Our question concerns BaSrTiPbO6 (Pmm2): what biaxial strain in the (001) plane brings its band gap to 2.554 eV, give or take 0.020 eV? To find out, we run HSEsol calculations in the unnamed code. All calculations start from structures that were relaxed with r2SCAN in a previous step. Keep in mind that runs are available only at 0, +0.8, +1.6 and +2.4 %, so the answer has to be one of these values.

We begin with a run at 0 %, which gives 2.682 eV. Since the first run already sat at an end of the range and came out too high, the search can only move the other way. +1.6 % gives 2.426 eV.

A straight line through the last two runs reaches the target at about +0.80 %. The nearest available setting is +0.8 %, and it gives 2.551 eV. This meets the target of 2.554 eV within the tolerance, and the search is complete.